# Finding the biaxial strain in the (11-20) plane that gives Li3P (P6_3/mmc) the wanted volume per atom

Question: which biaxial strain in the (11-20) plane brings the volume per atom of Li3P (P6_3/mmc) to 14.42 Å³, within 0.02 Å³? We use PBE+D3 calculations in SIESTA to find out. The available settings are 0, +0.5, +1 and +1.5 %. No other values can be used.

First we calculate at +0.5 %. This gives 14.28 Å³.

The current value is too low. Because stretching a crystal usually gives it more volume, the next setting is +1.5 %. This run gives 14.53 Å³.

A straight line through the last two runs reaches the target at about +1.06 %. The nearest available setting is +1 %. It gives 14.41 Å³.

This lies within the tolerance. The search took three runs.